The shear modulus should be 27 GPa, within 4 GPa. Candidates: 10 crystals that contain scandium, calculated in turn with LDA in Quantum ESPRESSO. The candidates and their formation energies, as found in earlier calculations, are as follows.

```
candidate       structure  formation energy (eV/atom)
YSc2AlN4              R3m                      -1.972
YScN2                Pmmn                      -2.154
ScInN2              P-4m2                      -1.054
LaSc3As4            Pm-3m                      -1.331
LaSc3B              Pm-3m                      -0.013
Sc4Cu3Ag            Im-3m                      -0.274
ScCuSn       half-Heusler                      -0.635
Ba2ScGaO4F2        I4/mmm                      -3.327
ScAlN2             P4/mmm                      -1.790
Sc3PbS4             Pm-3m                      -1.553
```

Among crystals that contain scandium, a higher formation energy has mostly gone with a lower shear modulus in earlier results. The search uses this to pick candidates.

1. Run 1, Sc3PbS4: 52 GPa.
2. Above target. Next is ScInN2, with a higher formation energy of -1.054 eV/atom: 45 GPa.
3. Too high. ScCuSn, whose formation energy is -0.635 eV/atom, is higher in formation energy and gives 64 GPa.
4. ScCuSn went the wrong way despite its formation energy, so the formation energy alone does not decide. Continuing. To bring the value down, LaSc3B is chosen for its higher formation energy (-0.013 eV/atom). Result: 27 GPa.

The result is close enough to 27 GPa, and the search ends with this crystal.